# Crystals that contain tin: selection by band gap

The aim was to find which of 12 crystals that contain tin had a band gap of 3.265 eV, within 0.200 eV. The band gap was calculated with LAK in VASP for one candidate at a time. Values of the formation energy for each candidate were available from earlier calculations and are listed in the following table.

| candidate | structure | formation energy (eV/atom) |
|---|---|---|
| SiGeSn2 | R3m | 0.24 |
| Cs4SnPb3Br12 | Im-3m | -1.62 |
| Hf3SnO8 | C222 | -3.45 |
| BaSrHfSnO6 | F-43m | -3.17 |
| Hf2TiSnPb4O12 | I4mm | -2.59 |
| GeSn2N4 | P2_1/m | 0.05 |
| BaHf2SnO6 | P4/mmm | -3.23 |
| Ag2WSnO6 | R-3 | -1.62 |
| CoSn | P6/mmm | 0.28 |
| HfSnO4 | P-4m2 | -2.88 |
| Ge3Sn3Pb4 | Imm2 | 0.13 |
| Si2Ge2SnC | I-4m2 | 0.52 |

Earlier results for crystals that contain tin showed that those with a higher formation energy mostly had a smaller band gap, and this guided the choice of candidates.

Ag2WSnO6 was calculated first, and its band gap was found to be 2.491 eV. Being too low, the result led to the choice of Hf2TiSnPb4O12, a crystal with a lower formation energy of -2.59 eV/atom, which yielded 3.043 eV. By a linear estimate from the two latest results, the target corresponds to a formation energy of about -2.98 eV/atom. The closest remaining candidate, HfSnO4 at -2.88 eV/atom, yielded 2.838 eV. The value for HfSnO4 departed from the target rather than approaching it, indicating that factors other than the formation energy were involved. As the value fell short of the target, the next candidate was BaHf2SnO6, whose formation energy was lower at -3.23 eV/atom. The result was 3.389 eV. The value agreed with the target of 3.265 eV, so this crystal was taken as the one sought.